The goal is a mean nearest-neighbour distance of 2.816 Å for Ta (bcc), with a tolerance of 0.002 Å. We vary the shear strain between [110] and [001] and calculate each case with EAM in LAMMPS 22 Jul 2025. The available settings are limited to 0, +1.12, +2.25 and +3.38 %. Other settings cannot be computed.

The search begins at 0 %, and this run gives 2.860 Å. The first setting tried was the outermost one available. The value it produced was too high. Only one direction is left open. The next run uses +1.12 % and returns 2.845 Å. Following the straight line through the last two runs leads to about +3.3 %. So the next run is at +3.38 %, which yields 2.815 Å. That value is near enough to the target, so we stop after three runs.